## Which of the crystals that contain zinc has the wanted volume per atom

Which of these 12 crystals that contain zinc reaches a volume per atom of 13.6 Å³ within 0.5 Å³? Running them in turn with PBEsol in CP2K. Table of candidates with their known mean atomic mass:

```
candidate                  mean atomic mass (u)
Sc2ZnO4 (spinel)                             31
Zn2CdO3 (P3m1)                               49
BaCa7Zn4S12 (Pm)                             44
ZnS (NiAs type)                              49
RbZnF3 (cubic perovskite)                    42
Zn7CdTe2S6 (P3m1)                            64
LuZn (CsCl type)                            120
Zn2Si2SbAs3 (C2)                             67
ZnIn2O4 (spinel)                             51
ZnIn2S4 (Ama2)                               60
Mg3ZnO4 (Pm-3m)                              25
Zn4SnSe5 (R-3m)                              78
```

For crystals that contain zinc, a higher mean atomic mass mostly goes with a larger volume per atom. That is from earlier results. We use it to pick the next candidate. First candidate: ZnIn2S4. Volume per atom: 23.5 Å³. Too high. Next comes Mg3ZnO4, whose mean atomic mass is lower at 25 u. Its result is 9.7 Å³. Linear estimate: mean atomic mass near 35 u. Nearest remaining candidate is Sc2ZnO4, at 31 u. Got 11.8 Å³. Linear estimate for mean atomic mass: 36 u. RbZnF3 is closest among those left, with 42 u. Value 14.0 Å³. So this crystal meets the target of 13.6 Å³. Search finished after four runs.